Matching a wanted mean nearest-neighbour distance within crystals that contain niobium

This part records a search among 10 crystals that contain niobium for a mean nearest-neighbour distance of 2.84 Å, within 0.03 Å. Each candidate was calculated on its own with r2SCAN in the unnamed plane-wave code. I already had the mean atomic mass of each candidate. The list follows.

\begin{tabular}{lr}
\hline
candidate & mean atomic mass (u) \\
\hline
Ta3Nb (Fm-3m) & 159 \\
K2TaNbO6 (R3m) & 45 \\
NbMo2N3 (P6\_322) & 54 \\
KNbO3 (R3m) & 36 \\
NbMoN2 (P-31m) & 54 \\
Ta5NbN6 (P-62m) & 90 \\
Nb8Sn (I4/mmm) & 96 \\
Nb2WCN2 (Amm2) & 68 \\
LiNbSe3 (R3c) & 67 \\
Y3NbO7 (Cmcm) & 43 \\
\hline
\end{tabular}

Among crystals that contain niobium, the earlier calculations mostly pair a higher mean atomic mass with a larger mean nearest-neighbour distance. I applied this rule only to crystals that contain niobium when choosing the next candidate. I started with LiNbSe3, whose mean nearest-neighbour distance came out as 2.47 Å. Since the result was too low, the next candidate needed a higher mean atomic mass. I chose Nb8Sn, with 96 u, and got 2.84 Å. The value is close enough to 2.84 Å, so this crystal is the one I wanted, found after two runs.